# Pressure required for a given minimum direct gap of SiGeSn2O8 (Cmmm)

The question is which pressure brings the minimum direct gap of SiGeSn2O8 (Cmmm) to 2.258 eV, within 0.020 eV. It is answered by r2SCAN calculations carried out with VASP. The calculations used crystal structures relaxed with PBEsol. Runs are available at 0, 2, 4 and 8 GPa and at no intermediate or further settings.

The first run, at 0 GPa, gives 2.156 eV.

The first run used a setting at one end of the available range, and the result was too low. Only settings on one side are therefore left, and 2 GPa was run next. It gave 2.264 eV. The target is reached at 2 GPa, where the value is 2.264 eV.